This entry documents a search among 11 crystals of three elements for a shear modulus of 90 GPa (tolerance 3 GPa), evaluating candidates individually with PET-OMAD-S in UPET.

Earlier calculations give the following values of volume per atom for the candidates.

```
candidate          volume per atom (Å³)
SiSn3O8 (Immm)                     11.1
La3ZnAg2 (P-3m1)                   26.2
B6Sb5As (Cm)                       17.1
BaSiF6 (R-3m)                      13.0
Mg3HgS4 (P-4m2)                    23.2
YIn5N6 (P2/m)                      12.9
ZnAgPt6 (P4/mmm)                   14.9
Si5Sn2Pb (Cmm2)                    25.4
Li2AgAu (Heusler)                  14.6
Zn3BeSe4 (P-43m)                   20.9
YZrB4 (Pmmm)                       10.9
```

In earlier results for crystals of three elements, the shear modulus was mostly lower when the volume per atom was larger. This tendency is used to select among the candidates.

The first candidate is B6Sb5As, with a shear modulus of 72 GPa. This result is too low. A crystal with a smaller volume per atom is therefore next. This is ZnAgPt6, with a volume per atom of 14.9 Å³. It gives 66 GPa. ZnAgPt6 moved the result away from the target, showing that the volume per atom is not all that matters. Since the result is below target, YIn5N6 is chosen for its smaller volume per atom of 12.9 Å³. It gives 92 GPa. This crystal is the one that was sought, and the search ends here.